# Screening crystals that contain molybdenum by density

A density of 4.3 g/cm³, to within 0.3 g/cm³, is wanted from among 14 crystals that contain molybdenum. The density is worked out in the unnamed plane-wave code with PBE, one crystal at a time. The candidates, with their known mean atomic mass:

```
candidate   structure  mean atomic mass (u)
Mo2As          P4/nmm                  88.9
MoSe3      Cu3Au type                  83.2
Cr2MoSi6         C222                  40.9
Mo3H             Pmmm                  72.2
GaMo           P4/mmm                  82.8
MoSi7           Fm-3m                  36.6
WMo3            Fm-3m                 117.9
MoTe2       CdI2 type                 117.0
Mo3N         P6_3/mmc                  75.5
Mo3S       Cu3Au type                  80.0
Hf2Mo            R-3m                 151.0
W2MoC4         P4/mmm                  73.1
MoH5           P6/mmm                  16.8
Nb2MoN3         P-62m                  54.0
```

Earlier results for crystals that contain molybdenum show that those with a higher mean atomic mass mostly have a higher density. This guides the choice here, though the rule is drawn from crystals that contain molybdenum only. First candidate: Hf2Mo. It gives 12.3 g/cm³. That is too high, so next comes a crystal with a lower mean atomic mass: Cr2MoSi6, at 40.9 u. It gives 5.4 g/cm³. A straight line through the two latest results meets the target at a mean atomic mass of about 23.3 u. MoH5 (16.8 u) is the nearest still untried, and it gives 4.4 g/cm³. This is the crystal that was looked for, so the search ends here.